## Strain along [0001] under uniaxial stress as a control parameter for the volume per atom of Gd2O3 (P-3m1)

For Gd2O3 (P-3m1), the strain along [0001] under uniaxial stress is sought at which the volume per atom comes to 14.640 Å³, with a tolerance of 0.009 Å³. Each run is a PBE calculation in VASP. Calculations are available only at 0, +0.8, +1.6 and +2.4 %.

At 0 %, the starting point, the value is 14.468 Å³. It is known that stretching a crystal usually gives it more volume. Given a result that is too low, the search continued with +0.8 %, which gave 14.526 Å³. From a linear estimate through the last two points, the target lies at about +2.37 %. The next run therefore uses +2.4 % and gives 14.645 Å³. The value falls within the tolerance, which ends the search after three runs.